The aim of this search is to find which of 12 films with (11-20) faces that contain phosphorus has an ionisation energy of 2.79 eV, within 0.07 eV. The ionisation energy is calculated for one candidate at a time with r2SCAN in the unnamed plane-wave code. Earlier calculations provide the mean nearest-neighbour distance for every candidate, as set out in the following table.

| candidate | crystal structure | film | mean nearest-neighbour distance (Å) |
|---|---|---|---|
| GaAlP2(11-20) | P3m1 | 3.8 Å | 2.28 |
| InHgPSe(11-20) | R3m | 6.3 Å | 2.52 |
| In4AsP3(11-20) | P3m1 | 10.5 Å | 2.54 |
| Ga4SbAsP2(11-20) | R3m | 6.1 Å | 2.39 |
| In5Sb2P3(11-20) | R3m | 8.7 Å | 2.62 |
| Zn7Al7As2P5S7(11-20) | – | 13 Å, As at the surface | 2.30 |
| CaCuP(11-20) | P6_3/mmc | 6.0 Å | 2.45 |
| GaInP2(11-20) | P3m1 | 8.0 Å | 2.38 |
| Al2GaAs2P(11-20) | P3m1 | 5.9 Å | 2.39 |
| K4ZnP2(11-20) | R-3m | 14.2 Å | 2.78 |
| Ga5As2P3(11-20) | R3m | 4.0 Å | 2.31 |
| GaIn4P5(11-20) | R3m | 6.1 Å | 2.47 |

For films with (11-20) faces that contain phosphorus, a larger mean nearest-neighbour distance has mostly been accompanied by a lower ionisation energy in earlier results. This relation is used to direct the search.

The search started from Zn7Al7As2P5S7(11-20), for which the calculated ionisation energy is 6.02 eV. The result lies above the target. Accordingly, K4ZnP2(11-20) was selected, whose mean nearest-neighbour distance of 2.78 Å is larger. Its calculation yielded 2.81 eV. As this agrees with the target of 2.79 eV, the crystal in question is the one sought, found after two runs.